Calculations with PBEsol in VASP are used to answer one question: at which biaxial strain in the (0001) plane does In4Sb3P (P3m1) reach a density of 5.38 g/cm³, within 0.01 g/cm³? Runs can only be made at -1.6, -0.8, 0, +0.8 and +1.6 %.

The search begins at 0 %, and this run gives 5.51 g/cm³.

Here the result is too high. Since stretching a crystal usually lowers its density, we can tell where to look rather than guess. The next run uses +1.6 %, and it yields 5.39 g/cm³.

That value is near enough to the target, so we stop after two runs.